Searching crystals of space group P3m1 for a given lattice thermal conductivity at 300 K

Calculations with PET-OMat-S+D3(BJ) in UPET are run on 10 crystals of space group P3m1 in turn. The aim is a lattice thermal conductivity at 300 K of 49 W/(m K). The tolerance is 2 W/(m K). Earlier calculations give the transverse speed of sound for every candidate. They are listed below.

```
candidate,transverse speed of sound (km/s)
Ga4In2Sb3As3,2.261
GaInP2,2.878
GaInBP3,2.611
Ga5InSb6,2.121
Al3As2P,3.530
Ga5InP6,3.176
Al2AsP,3.693
Zn3TeS2,2.374
Zn2BeS3,3.231
Ga5InAs6,2.545
```

In earlier results for crystals of space group P3m1, the transverse speed of sound and the lattice thermal conductivity at 300 K mostly rise together. Candidates with a higher transverse speed of sound are therefore expected to have a higher lattice thermal conductivity at 300 K. This guides the choice.

The search begins with Ga5InAs6, which gives a lattice thermal conductivity at 300 K of 14 W/(m K).

The value is too low. Al2AsP is calculated next, because its transverse speed of sound of 3.693 km/s is higher. The result is 48 W/(m K).

The sought crystal has been found. No further candidates are checked.